# Finding the biaxial strain in the (010) plane that gives Ge2TeSe (Pmn2_1) a target minimum direct gap

For Ge2TeSe (Pmn2_1), we look for the biaxial strain in the (010) plane at which the minimum direct gap comes to 0.644 eV within 0.010 eV. All runs use LDA and are done in GPAW 26.7.0. The crystal structures were relaxed beforehand with r2SCAN+rVV10. Runs can be done at -1.2, 0, +1.2 and +2.4 %, but not at any setting in between or beyond.

We start at 0 % and get 0.521 eV. The value is below the target, but one run alone cannot tell us which way to move. A second run at +2.4 % gives 0.642 eV. That falls close enough to 0.644 eV, and the search is done.